Which strain along [001] under uniaxial stress gives Ti3VO8 (P-4m2) a uniaxial stress of 2.840 GPa? A deviation of up to 0.300 GPa is accepted. The uniaxial stress is calculated with MACE-MPA-0 in MACE. Only -3, -1.5, +1.5 and +3 % are open to calculation.

A first calculation at −1.5 % gives −1.718 GPa. The result is too low, and more stretching needs more tensile stress. So +1.5 % is the next setting. It yields 1.410 GPa.

A straight line through the last two results points to +2.9 %. The nearest setting we can use is +3 %. It gives 2.643 GPa. The target is 2.840 GPa, and this result lies within the tolerance. We stop here.

The table lists all runs in the order they were made.

| strain (%) | uniaxial stress (GPa) |
|---|---|
| −1.5 | −1.718 |
| 1.5 | 1.410 |
| 3 | 2.643 |